# Selection of crystals with the Heusler structure by elastic constant C11

Among 13 crystals with the Heusler structure, one is sought whose elastic constant C11 equals 77 GPa, to within 9 GPa. Candidates are calculated one after another with PBEsol, using GPAW 26.7.0.

The table below lists the volume per atom of every candidate, taken from earlier calculations.

```
candidate,volume per atom (Å³)
AlFe2W,12.2
AlCu2Ag,13.5
Li2CdSi,15.4
ScGaAg2,17.1
LiGa2Pt,14.2
LuTlCu2,17.1
KNa2Sb,28.2
CsNa2P,26.6
Ca2LiGa,25.5
Ni2AgGe,12.7
MgNi2Sn,14.1
TiCo2Sn,13.5
Lu2MgIn,23.8
```

For crystals with the Heusler structure, the elastic constant C11 has been found in most cases to decrease as the volume per atom increases, which informs the selection of the next candidate.

The first calculation concerns ScGaAg2 and yields an elastic constant C11 of 113 GPa. The value lies above the target. The next candidate is therefore Lu2MgIn, with a larger volume per atom of 23.8 Å³, and its calculation yields 72 GPa. This crystal is therefore the one sought, and the search concludes.